Target ionisation energy search across films that contain oxygen

Task: among 11 films that contain oxygen, locate one whose ionisation energy lies within 0.100 eV of 8.106 eV. Each candidate gets its own PBEsol+D3 calculation in SIESTA. Before these calculations, another method, PBEsol, relaxes the crystal structures. Earlier calculations supply the band gap of the candidates. They appear in the following table.

\begin{tabular}{lrrr}
\hline
candidate & crystal structure & film & band gap (eV) \\
\hline
K2SeBr2O5(11-20) & – & 12 Å, Se at the surface & 2.31 \\
MgZn5O6(10-10) & P31m & 4.9 Å & 2.18 \\
GaInO3(100) & C2/m & 12.7 Å & 1.73 \\
LaGaO3(11-20) & R-3c & 8.3 Å & 2.73 \\
SiO2(0001) & P3\_221 & 12.7 Å & 3.85 \\
KBrO3(11-20) & – & 12 Å, O at the surface & 3.88 \\
Al2O3(11-20) & R-3c & 9.5 Å & 3.21 \\
CdSe2O5(001) & C2/c & 13.1 Å & 3.01 \\
Na2ZnSnO4(010) & C2/m & 7.9 Å & 0.62 \\
SiGeO4(001) & P2\_1/c & 4.7 Å & 4.22 \\
K2SBr2O5(11-20) & – & 12 Å, S at the surface & 3.04 \\
\hline
\end{tabular}

For films that contain oxygen, earlier results link a larger band gap to a higher ionisation energy in most cases. That guides which candidate comes next. First candidate: K2SeBr2O5(11-20). Its ionisation energy comes out at 5.673 eV. Since the value is too low, we try SiGeO4(001), which has a larger band gap (4.22 eV). Result: 8.100 eV. This is the crystal we want, and the search ends.